The task is to find the biaxial strain in the (001) plane at which WSiGe (I4mm) has a volume per atom of 14.65 Å³, to within 0.02 Å³. Each run uses PBE in Quantum ESPRESSO. Runs can only be done at 0, +0.5, +1 and +1.5 %. Nothing in between is available.

At 0 %, the first calculation yields 14.54 Å³.

So far the result is too low. It is known that stretching a crystal usually gives it more volume. This points to +1 % as the next setting, and it gives 14.77 Å³.

A straight line through the two latest runs crosses the target at about +0.48 %. The run at +0.5 %, nearest to this, gives 14.66 Å³.

That is close enough to the target of 14.65 Å³, so the search stops here after three runs.